Which of the 13 crystals that contain lithium has an elastic constant C44 of 80.39 GPa, within 4.00 GPa, is found by calculating candidates in turn with r2SCAN in the unnamed code.

From earlier calculations, the volume per atom of every candidate is known. The values are:

```json
[
  {"candidate": "LiAl2Co", "structure": "Heusler", "volume per atom (Å³)": 12.3},
  {"candidate": "LiPd2Si", "structure": "Heusler", "volume per atom (Å³)": 12.9},
  {"candidate": "Li2NbBiO6", "structure": "R-3", "volume per atom (Å³)": 11.2},
  {"candidate": "Li2HgSiSe4", "structure": "I-42m", "volume per atom (Å³)": 24.0},
  {"candidate": "LiMg", "structure": "CsCl type", "volume per atom (Å³)": 20.2},
  {"candidate": "LiIn2BiSe2", "structure": "I-4m2", "volume per atom (Å³)": 30.1},
  {"candidate": "LiCo2Si", "structure": "Heusler", "volume per atom (Å³)": 9.9},
  {"candidate": "LiGaTe2", "structure": "I-42d", "volume per atom (Å³)": 30.1},
  {"candidate": "Li5MoAs2N", "structure": "P4/mmm", "volume per atom (Å³)": 13.5},
  {"candidate": "LiMgC12", "structure": "P6/mmm", "volume per atom (Å³)": 8.6},
  {"candidate": "LiInAg6O4", "structure": "R-3m", "volume per atom (Å³)": 18.0},
  {"candidate": "Li2InPt", "structure": "F-43m", "volume per atom (Å³)": 15.8},
  {"candidate": "Li3NbS4", "structure": "P-43m", "volume per atom (Å³)": 27.9}
]
```

Earlier results for crystals that contain lithium show that those with a larger volume per atom mostly have a lower elastic constant C44. This guides the choice of the next candidate.

First candidate: LiIn2BiSe2, with 20.04 GPa. Since the value is below the target, we move to a smaller volume per atom and take LiMg, whose volume per atom is 20.2 Å³. The result is 29.87 GPa. The last result is too low, so the next candidate has a smaller volume per atom: Li2NbBiO6, with 11.2 Å³. It gives 98.92 GPa. Linear estimate: volume per atom about 13.6 Å³. Nearest remaining candidate: Li5MoAs2N, 13.5 Å³. Result: 57.11 GPa. A straight line through the last two results puts the target at a volume per atom of about 12.2 Å³. Of the remaining candidates, LiAl2Co comes nearest (12.3 Å³). It gives 115.20 GPa. The last result is too high, so the next candidate has a larger volume per atom: LiPd2Si, with 12.9 Å³. It gives 77.88 GPa. This is the crystal that was looked for. The search took six runs.